### Pressure as a means to set the maximum zone-centre phonon frequency without LO shift of Ir (hcp)

For Ir (hcp), the maximum zone-centre phonon frequency without LO shift is to reach 232.8 cm⁻¹, within 1.0 cm⁻¹. The pressure needed for this is found with LDA calculations in SIESTA. Values can be obtained at 0, 5, 10, 15 and 20 GPa, but not in between.

Starting at 0 GPa, the value is 207.5 cm⁻¹.

The opening run used the extreme setting at one end. Its result was too low. So the search moves inward to 5 GPa. This gives 215.0 cm⁻¹.

A straight line through the last two points crosses the target at about 16.9 GPa. The run at 15 GPa, the nearest setting, gives 229.6 cm⁻¹.

This is closer, but still short of the target. The next run goes on to 20 GPa. It gives 235.8 cm⁻¹.

The settings 15 GPa and 20 GPa are neighbours. The target of 232.8 cm⁻¹ lies between their results. Neither result is within the tolerance. The closest is 20 GPa, with 235.8 cm⁻¹. A straight line between the two results reaches the target at about 17.6 GPa.